# Tuning the volume per atom of PbSe2 (I4/mcm) by share of Se replaced by S

Using VASP 6.6.1 and r2SCAN, a series of runs was performed on PbSe2 (I4/mcm) to locate the share of Se replaced by S at which its volume per atom equals 24.72 Å³ within 0.20 Å³. Calculations are available only at 0, 25, 50, 75 and 100 %.

Starting at 100 %, the calculation returns 23.80 Å³. With the first run at the outermost setting and its value too low, only settings on the opposite side are left to consider. The next run, at 50 %, gives 25.55 Å³.

From a linear estimate based on the last two runs, about 74 % is expected to give the target. The calculation is therefore run at 75 % and returns 24.70 Å³. The tolerance is satisfied with this run, which concludes the search after three runs.